Which of 13 crystals of space group P-3m1 has an elastic constant C12 of 145 GPa, within 1 GPa? To answer this, I calculated the elastic constant C12 of one candidate after another with PET-OMat-S+D3(BJ) in UPET. Each candidate's volume per atom was already available from earlier calculations. I list them here.

| candidate | volume per atom (Å³) |
|---|---|
| TiSn2S6 | 21.35 |
| Mg3P2 | 18.73 |
| Bi3Te2Se | 32.24 |
| Lu2SeS2 | 29.95 |
| GaInS2 | 23.88 |
| Mg3As2 | 20.51 |
| Y2O3 | 13.46 |
| Sb2S3 | 24.13 |
| WSeS | 18.77 |
| Mg3Sb2 | 25.25 |
| ZrSn4S10 | 22.45 |
| Y2SeS2 | 32.09 |
| Mg3Bi2 | 27.24 |

Earlier results for crystals of space group P-3m1 show that those with a larger volume per atom mostly have a lower elastic constant C12. I used this to guide the choice of the next candidate. Starting with ZrSn4S10, I obtain 36 GPa. To raise the result, I turned to Y2O3, which has a smaller volume per atom of 13.46 Å³. Its result is 145 GPa. This crystal is therefore the one I was looking for.